# Screening of crystals of space group P3m1 that contain silicon for lattice parameter a

Which of 12 crystals of space group P3m1 that contain silicon has a lattice parameter a of 3.438 Å, within 0.030 Å? The lattice parameter a is calculated for one candidate at a time with HSE06 in the unnamed code. Known values of mean atomic mass for the candidates are as follows.

```
candidate    mean atomic mass (u)
CoNi2Mo2Si4                 53.40
WMoSi2C4                    48.00
SiGe                        50.36
CoPt2W2Si4                 103.23
VMoSi2C4                    31.39
ZrHf2SiC4                   65.54
TiCrSiC3                    27.33
HfTa2SiC4                   77.06
CoPd2W2Si4                  83.53
TiWSiC3                     49.30
TiMoSiC3                    34.66
ZrTa2SiC4                   66.16
```

Among crystals of space group P3m1 that contain silicon, a higher mean atomic mass has mostly gone with a larger lattice parameter a in earlier results. The choice of candidates follows this rule.

1. Calculation begins with CoPt2W2Si4, whose lattice parameter a is 3.801 Å.
2. To lower the result, ZrTa2SiC4, with a lower mean atomic mass of 66.16 u, is calculated next: 3.358 Å.
3. The last two results, joined by a straight line, point to a mean atomic mass near 72.85 u. Among those left, HfTa2SiC4 at 77.06 u is closest, and it gives 3.355 Å.
4. The value for HfTa2SiC4 runs against the expected trend, and mean atomic mass alone does not determine the outcome. Since the value is too low, CoPd2W2Si4 follows, with its higher mean atomic mass of 83.53 u. The result is 3.424 Å.

This crystal meets the criterion, and the search concludes after four runs.